**Identifying a crystal with a prescribed estimated Vickers hardness among crystals that contain tin**

To find a crystal among 13 crystals that contain tin whose estimated Vickers hardness equals 17.8 GPa within 0.6 GPa, we calculated the estimated Vickers hardness candidate by candidate using GFN1-xTB in tblite. The following table gives, for each candidate, the mean nearest-neighbour distance known from earlier calculations.

| candidate | structure | mean nearest-neighbour distance (Å) |
|---|---|---|
| Si3SnC4 | P-43m | 1.945 |
| SiGe4Sn | C2 | 2.481 |
| Si5SnN8 | F-43m | 1.879 |
| Si5Sn | P2/m | 2.427 |
| Si2Ge3Sn3 | P3m1 | 2.544 |
| Si5Ge4SnC2 | Cm | 2.156 |
| Si2GeSn | P31m | 2.459 |
| Si5GeSn2 | Cmm2 | 2.451 |
| Ge5Sn2C | P3m1 | 2.383 |
| Si3Ge2Sn | Imm2 | 2.462 |
| Si3Sn | P3m1 | 2.441 |
| Si3Ge4Sn3 | R3m | 2.517 |
| Si5Ge6Sn | Pmm2 | 2.465 |

Earlier results for crystals that contain tin show that those with a larger mean nearest-neighbour distance mostly have a lower estimated Vickers hardness, and this trend guided the choice among the candidates.

For the first candidate, SiGe4Sn, we obtain an estimated Vickers hardness of 4.9 GPa.

This is below the target, so we turned to a crystal with a smaller mean nearest-neighbour distance, namely Si3SnC4 (1.945 Å), which gives 17.5 GPa.

This candidate is accordingly the crystal in question, which brought the search to an end.